### Search over shear strain between [100] and [001] for a target band gap in Ba2CdS3 (Pnma)

Task for Ba2CdS3 (Pnma): tune the shear strain between [100] and [001] until the band gap hits 3.081 eV, within 0.004 eV. All runs use HSE06@PBE in GPAW. Before these calculations, another method, r2SCAN, relaxes the crystal structures. The only settings we can calculate are 0, +1.8, +3.6 and +5.4 %.

At +1.8 % the calculation returns 3.071 eV.

Too low so far, and the direction is unclear from a single run. We add a run at 0 %: 3.093 eV.

The available settings offer no match. 0 % and +1.8 % are neighbours whose results enclose 3.081 eV, and both miss it by more than the tolerance. The nearest is +1.8 %, which gives 3.071 eV, and a straight line between the results crosses the target near +1.0 %.